# Searching crystals of space group P3m1 for a target minimum direct gap

Task: find which of 12 crystals of space group P3m1 has a minimum direct gap of 1.2 eV within 0.1 eV, calculating the minimum direct gap with WC in GPAW 26.7.0 for one candidate at a time. Before these calculations, the structures were relaxed using PBEsol.

Known mean atomic mass of each candidate:

| candidate | mean atomic mass (u) |
|---|---|
| MgCdHgTe3 | 120.0 |
| Si5SnC6 | 27.6 |
| GaInN2 | 53.1 |
| MgCd3Sn4O8 | 60.3 |
| YGaIn2N4 | 55.5 |
| Al2BAsP2 | 33.6 |
| SiC | 20.0 |
| AlGa3In2N6 | 45.8 |
| Zn5CdTe5Se | 96.4 |
| ZnPbTeSe | 119.8 |
| Ge3TeSeS | 76.1 |
| AlGaIn2N4 | 47.8 |

The choice is guided by earlier results for crystals of space group P3m1: a higher mean atomic mass mostly means a smaller minimum direct gap.

For Si5SnC6, tried first, the minimum direct gap comes out at 2.4 eV. Too high. Next is Ge3TeSeS, whose mean atomic mass is higher (76.1 u). Result: 0.4 eV. A straight line through the last two results puts the target at a mean atomic mass of about 56.7 u. Nearest among those left is YGaIn2N4 (55.5 u), which gives 0.4 eV. Too low, hence Al2BAsP2, with mean atomic mass 33.6 u, which is lower. It gives 1.2 eV. So this crystal is the one sought.